Screening crystals of two elements for a target formation energy

Which of 10 crystals of two elements has a formation energy of -2.28 eV/atom, to within 0.05 eV/atom? To answer this, the formation energy is calculated for one candidate at a time, with PW91 in VASP. The table below lists the mean nearest-neighbour distance of each candidate, taken from earlier calculations.

| candidate | structure | mean nearest-neighbour distance (Å) |
|---|---|---|
| NiSi | Pnma | 2.29 |
| CrSi2 | P6_222 | 2.48 |
| NbN | WC type | 2.25 |
| Li2Mg | cubic Laves | 2.93 |
| NbN | wurtzite | 2.00 |
| WO3 | P4/nmm | 1.84 |
| Hf3N4 | I-43d | 2.06 |
| PtAs2 | Pa-3 | 2.48 |
| ZrRh3 | Cu3Au type | 2.80 |
| ZnPt3 | Cu3Au type | 2.79 |

Among crystals of two elements, a larger mean nearest-neighbour distance has mostly gone together with a higher formation energy in earlier results, and this is used to choose among the candidates.

1. We start with NiSi. Its formation energy is -0.49 eV/atom.
2. Since the value exceeds the target, the next candidate should have a smaller mean nearest-neighbour distance. This is WO3, at 1.84 Å, which yields -2.25 eV/atom.

Since this agrees with -2.28 eV/atom, the crystal sought has been found, after two runs.